# Setting the lattice parameter a of Co4AsC2Cl (P-6m2) by adjustment of the pressure

The question is at which pressure the lattice parameter a of Co4AsC2Cl (P-6m2) reaches 3.014 Å, to within 0.002 Å. Calculations with UPET at the PET-OMat-S level are used to answer it. Calculations are, however, available only at 0, 2, 4 and 8 GPa, so the answer must be drawn from these settings alone.

Starting at 2 GPa, one obtains 3.004 Å. 0 GPa is the setting taken next. The reasoning is straightforward: the value is at present too low, and pressure usually shortens the lattice parameters. At 0 GPa the calculation gives 3.014 Å. This agrees with the target of 3.014 Å to within the tolerance, and the search ends after two runs.